Transverse strain of BeSe (zinc blende) as a function of strain along [110] under uniaxial stress

I wanted to know at which strain along [110] under uniaxial stress the transverse strain of BeSe (zinc blende) reaches -0.280 %, within 0.050 %. I answered this with calculations using PBEsol in VASP. I can only run the calculation at the following settings: -2.4, -1.2, +1.2 and +2.4 %.

A first calculation at -2.4 % gives 0.502 %.

The current value is too high. From physics, a crystal that is stretched in one direction usually shrinks across it. The next setting is therefore +1.2 %, and there the value is -0.257 %.

I accepted this value, since it lies within the tolerance, and made no further runs.